In this example, the question is which of 11 crystals that contain niobium has a density of states near the Fermi level of 0.254 states/eV per atom, within 0.010 states/eV per atom. We calculate the density of states near the Fermi level for one candidate at a time, using r2SCAN in the unnamed code.

Here is the mean nearest-neighbour distance of every candidate, taken from earlier calculations:

| candidate | structure | mean nearest-neighbour distance (Å) |
|---|---|---|
| Nb3CN2 | Amm2 | 2.09 |
| NbW2 | I4/mmm | 2.76 |
| Ta2Nb3N5 | C2/m | 2.16 |
| HfTa2NbC4 | C2/m | 2.23 |
| Nb2GeC | P6_3/mmc | 2.34 |
| TiNbAlW | P4mm | 2.76 |
| HfTa2Nb2Si5 | R3m | 2.57 |
| Ti3NbN4 | Pmmm | 2.12 |
| Nb2CuRu | Cmmm | 2.75 |
| Zr2Nb2CN3 | P4mm | 2.21 |
| BaSrNb2O6 | Fm-3m | 2.20 |

Earlier results for crystals that contain niobium show that those with a larger mean nearest-neighbour distance mostly have a higher density of states near the Fermi level. We can use this to guide the choice.

As a first try, HfTa2Nb2Si5 gives 0.448 states/eV per atom.

That is too high, so next is a crystal with a smaller mean nearest-neighbour distance: BaSrNb2O6, at 2.20 Å. It gives 0.254 states/eV per atom.

That value is close enough to the target of 0.254 states/eV per atom, and this crystal is the one the search was after. It took two runs.